Among 9 crystals that contain titanium, one with a volume per atom of 6.496 Å³ is sought. The tolerance is 0.200 Å³. Calculations run one by one with VASP and r2SCAN.

The table gives the known mean atomic mass for every candidate.

| candidate | structure | mean atomic mass (u) |
|---|---|---|
| Ti8CN3 | C222 | 36.4 |
| TiTaAl5Co | P4/mmm | 52.8 |
| Ti2TaPd3Si2Ge | Pm | 80.5 |
| TiZnH6 | R-3m | 14.9 |
| TiCo | WC type | 53.4 |
| LaTi3Si4 | Pm | 49.4 |
| Sr4TiRuO8 | Cmmm | 44.8 |
| Ca2Ti2O5 | P4/mmm | 28.4 |
| YTiAl2O6 | R3 | 28.7 |

For crystals that contain titanium, the mean atomic mass and the volume per atom tend to rise together. A higher mean atomic mass usually means a larger volume per atom. The search uses this pattern.

1. First, Ca2Ti2O5 is calculated. It gives 12.155 Å³.
2. This is above the target. The next candidate should have a lower mean atomic mass. The choice is TiZnH6 (14.9 u), which gives 6.435 Å³.

This result meets the target of 6.496 Å³. The search ends with this crystal.